Determination of the pressure at which SiC (P6_3mc) attains a specified electronic permittivity

The aim is to find the pressure at which SiC (P6_3mc) has an electronic permittivity of 6.95, to within 0.01. Calculations were performed with PBE using Quantum ESPRESSO. Results exist for the settings 0, 5, 10 and 15 GPa only. Intermediate settings were not computed.

Starting at 0 GPa, the value obtained is 7.10. A value that is too high at the outermost setting leaves only one direction open. This was the outcome of the first run, and the search continued with 10 GPa, which gave 7.00. From the last two points, a linear estimate puts the target at roughly 15.0 GPa. The nearest setting is 15 GPa, where the result is 6.95. This value lies within the tolerance of the target, and the search stops after three runs.